**Dependence of the volume per atom of Si5Ge5Pb2 (P3m1) on the biaxial strain in the (0001) plane**

The question here is which biaxial strain in the (0001) plane gives Si5Ge5Pb2 (P3m1) a volume per atom of 25.10 Å³, within 0.06 Å³. It is answered by a series of PBEsol calculations in CP2K. Calculations are available only at the settings -1.6, -0.8, 0, +0.8 and +1.6 %.

At 0 %, the first calculation yields 24.83 Å³. The value so far is too low. Since stretching a crystal usually gives it more volume, the next run used +0.8 %, which gave 25.13 Å³. The run at +0.8 % gives 25.13 Å³, which is close enough to 25.10 Å³. The search ends after two runs. An interpolation between the calculated points places the exact value of 25.10 Å³ at roughly +0.720 %.